**Crystals that contain zirconium: locating a crystal with a prescribed band gap**

From 9 crystals that contain zirconium, a crystal with a band gap of 1.81 eV, within 0.10 eV, was sought. Each candidate was calculated individually with HSE06@PBE in GPAW 26.7.0. These calculations were performed on structures previously relaxed with PBEsol. The table below lists the mean atomic mass, known in advance for each candidate.

| candidate | structure | mean atomic mass (u) |
|---|---|---|
| ZrHgS3 | R-3c | 77.6 |
| Sr2ZrHfN4 | C2/m | 62.6 |
| ZrHfPb2O6 | Fm-3m | 78.0 |
| ZrSnO3 | cubic perovskite | 51.6 |
| Zr3HfS8 | Amm2 | 59.1 |
| ZrSiGeSnO8 | I-4 | 36.6 |
| BaSrZr2O6 | Amm2 | 50.3 |
| ZrWN2O2 | C2/m | 55.8 |
| MgZrO3 | Cmcm | 32.7 |

Earlier results for crystals that contain zirconium had shown a tendency for those with a higher mean atomic mass to have a smaller band gap, and the search made use of this.

The search began with ZrSiGeSnO8, which gave 4.53 eV. The next candidate, Sr2ZrHfN4, was chosen for its higher mean atomic mass of 62.6 u, because the previous value was too high. It gave 1.26 eV. According to a linear estimate, the target corresponded to a mean atomic mass of about 58.2 u. The next candidate was Zr3HfS8 (59.1 u), which gave 1.90 eV. This value agreed with the target of 1.81 eV within the tolerance, and the crystal was taken as the one sought.